Which of 9 crystals that contain barium has an electronic permittivity of 3.77, within 0.09? To answer this, we calculated the electronic permittivity of the candidates one at a time, with r2SCAN+D3(BJ) in the unnamed plane-wave code.

As a starting point, the band gap of each candidate, obtained in earlier calculations, is given in the table below.

| candidate | band gap (eV) |
|---|---|
| BaSrZrPdO6 (F-43m) | 1.624 |
| BaBiAsO6 (P312) | 2.257 |
| BaSrCa2Nb2O9 (P-3m1) | 3.622 |
| Ba3SrNb2O9 (P-3m1) | 3.463 |
| Ba2GeO4 (I4/mmm) | 3.204 |
| Ba2ZrPdO6 (Fm-3m) | 1.498 |
| BaO (NiAs type) | 2.906 |
| Ba2LaSbO6 (Fm-3m) | 4.959 |
| BaSrTe2 (P4/mmm) | 2.021 |

The selection was guided by the trend seen earlier for crystals that contain barium, in which a larger band gap mostly comes with a lower electronic permittivity.

A first calculation, for BaSrZrPdO6, yielded an electronic permittivity of 6.06. The result was too high. We therefore chose a candidate with a larger band gap, Ba3SrNb2O9 with 3.463 eV, and obtained 4.26. A linear estimate from the latest two points places the target at a band gap of about 3.964 eV, and BaSrCa2Nb2O9, whose band gap of 3.622 eV is closest among those left, gave 3.71. With this result the sought crystal had been found, and no further candidates were examined.